We sought the share of Cd replaced by Hg at which the longitudinal speed of sound of CdTe (zinc blende) reaches 3.058 km/s to within 0.030 km/s, using Stillinger-Weber calculations in LAMMPS. Runs are available at 0, 25, 50, 75 and 100 % and at no other settings.

We began at 25 %, which yielded 3.235 km/s. As this exceeds the target and the direction of change was not yet known, we performed a further calculation at 75 %, which yielded 2.901 km/s. The last two results, joined by a straight line, point to about 51 %. A calculation at the nearest available setting, 50 %, gave 3.059 km/s. The result is within the tolerance, and no further runs were needed. In total the search took three runs.

The table below lists all runs described above in the order in which they were carried out.

| share replaced (%) | longitudinal speed of sound (km/s) |
|---|---|
| 25 | 3.235 |
| 75 | 2.901 |
| 50 | 3.059 |